The question is which biaxial strain in the (001) plane brings the density of CoIr2Ru (C2/m) to 16.43 g/cm³, within 0.03 g/cm³. Calculations with MACE-MPA-0 in MACE 0.3.16 answer it. Runs are possible only at -1.6, -0.8, 0, +0.8 and +1.6 %.

First setting: −1.6 %. Result: 16.95 g/cm³.

The value so far is too high. It is known that stretching a crystal usually lowers its density. This points to 0 %. The run there gave 16.61 g/cm³.

Fitting a straight line to the last two points puts the target at about +0.85 %. The run at +0.8 %, the nearest option, gives 16.44 g/cm³.

This matches the target within the tolerance. The search ends here.